Target mean nearest-neighbour distance for Al3GaSb4 (P-43m): a search over share of Sb replaced by As

The question addressed is which share of Sb replaced by As gives Al3GaSb4 (P-43m) a mean nearest-neighbour distance of 2.496 Å to within 0.010 Å. The answer comes from a series of PBEsol calculations in VASP. Calculations are limited to a fixed set of settings, namely 0, 25, 50, 75 and 100 %.

At 25 %, the starting point, the result is 2.560 Å. Because the result is too high and one run cannot tell which way to go, 50 % is tried as a second setting, giving 2.528 Å. A straight line through the last two runs reaches the target at about 75 %. The nearest available setting is 75 %, which gives 2.494 Å. The result is within the tolerance, so the workflow accepts it and stops the search.